Finding the biaxial strain in the (100) plane at which BeO (P4_2/mnm) reaches a chosen minimum direct gap

Calculations with mBEEF in VASP 6.6.1 are used to find out which biaxial strain in the (100) plane brings the minimum direct gap of BeO (P4_2/mnm) to 8.07 eV, to within 0.04 eV. Calculations can only be carried out at the following settings: 0, +1, +2 and +3 %.

The value at 0 %, the first setting tried, is 8.47 eV. Since the first result was too high and it came from the setting at the very end of the range, the search had to move in the only direction left. This led to +1 %, which gave 8.33 eV.

Drawing a straight line through the last two results puts the target at about +2.9 %. The closest available setting is +3 %, and there the value is 7.97 eV. A linear estimate from the last two runs gives about +2.4 %. The next run is therefore made at +2 %, the nearest available setting, and gives 8.15 eV. Between +2 % and +3 % there are no further settings to try, and the target of 8.07 eV lies between their results without either being within the tolerance. The closest result is 8.15 eV, obtained with +2 %. A straight line between the two points crosses the target at about +2.4 %.